For BN (zinc blende), the biaxial strain in the (001) plane is varied until the band gap comes to 4.355 eV, within 0.010 eV. The calculations use PBE in SIESTA. Runs are possible at -2.4, -1.6, -0.8 and 0 % only.

Run 1, at 0 %: 4.538 eV.

The value from the first run, taken at a range limit, exceeds the target. The search continues on the one open side with −1.6 %, which gives 4.358 eV. That meets the target of 4.355 eV. Search complete.